At which pressure does the density of GeSb2S4 (I-4m2) reach 4.558 g/cm³, within 0.007 g/cm³? Calculations with PBE in Quantum ESPRESSO answer this. Runs could be performed at 0, 0.5, 1, 1.5 and 2 GPa and at no other settings.

At 0 GPa, the first run yields 4.481 g/cm³.

The value so far was too low. Since pressure raises the density, the next run moved to 1 GPa, which gave 4.556 g/cm³.

That result is within the tolerance, and no further runs were needed.